### Adjustment of the share of W replaced by Mo for a chosen density of WO3 (ReO3 type)

I searched for the share of W replaced by Mo at which the calculated density of WO3 (ReO3 type) equals 4.3 g/cm³ within 0.1 g/cm³. All runs used PBEsol in CP2K. I could run the calculations only at the following settings: 0, 33.3, 66.7 and 100 %.

The starting point was 33.3 %, where the value came out as 6.2 g/cm³.

Too high a value and no indication of direction led to a second run, at 66.7 %, which yielded 5.2 g/cm³.

The last two runs, joined by a straight line, point to about 97 %. I therefore calculated at 100 % and obtained 4.3 g/cm³.

This is within the tolerance, so the search ended there after three runs.

For reference, every run mentioned in this article appears in the table below, in the sequence in which it was made.

```json
[
  {"share replaced (%)": 33.3, "density (g/cm³)": 6.2},
  {"share replaced (%)": 66.7, "density (g/cm³)": 5.2},
  {"share replaced (%)": 100, "density (g/cm³)": 4.3}
]
```